This search asks which of 12 crystals that contain lanthanum reaches a volume per atom of 19.36 Å³, with a tolerance of 0.50 Å³. The calculations use PBE in VASP 6.6.1 and treat the candidates one by one. Before calculating anything, we collect the known mean atomic mass of every candidate in a table.

| candidate | structure | mean atomic mass (u) |
|---|---|---|
| LaTlCl4 | P-1 | 80.85 |
| La2ZrO4 | P-3m1 | 61.86 |
| La3Ir5 | Im-3m | 172.23 |
| La2AlF | P6/mmm | 80.95 |
| LaRhGe3 | I4mm | 91.94 |
| LaYN2 | P6mm | 63.96 |
| LaW3F | Pm-3m | 141.89 |
| La2NbO5 | I4/m | 56.34 |
| LaZr | P4/mmm | 115.07 |
| La3GaN4 | P3m1 | 67.81 |
| La2S | I4/mmm | 103.29 |
| CsLa5 | P4/mmm | 137.91 |

Earlier results for crystals that contain lanthanum show that those with a higher mean atomic mass mostly have a larger volume per atom as well, and we can use this to guide our choice.

The first candidate is LaZr, and the calculation gives a volume per atom of 28.59 Å³. Since the result is too high, the next candidate should have a lower mean atomic mass. LaTlCl4, at 80.85 u, gives 31.80 Å³. The rule of thumb did not work for LaTlCl4, whose result lies further from the target. The mean atomic mass is evidently not the whole story, and we keep searching. Since the result is too high, the next candidate should have a lower mean atomic mass. La2ZrO4, at 61.86 u, gives 18.21 Å³. A linear estimate from the last two results gives a mean atomic mass of about 63.47 u. The closest remaining candidate is LaYN2, at 63.96 u. The result is 19.52 Å³. Since this result falls within the tolerance, we have found the crystal that matches 19.36 Å³, after four runs.